Runs with MACE-MPA-0 in MACE 0.3.16 search for the pressure that brings the volume per atom of InCu3PdBi (P-6m2) to 16.254 Å³, within 0.070 Å³. Runs are possible only at 0, 2, 4 and 8 GPa.

At 0 GPa, the first result is 17.532 Å³. The value so far is too high. Since pressure lowers the volume per atom, the next setting is 2 GPa. It gives 17.130 Å³. The last two results, joined by a straight line, point to about 6.4 GPa. At 8 GPa, the closest setting, the value is 16.213 Å³. That meets the target: 8 GPa, with 16.213 Å³, after three runs.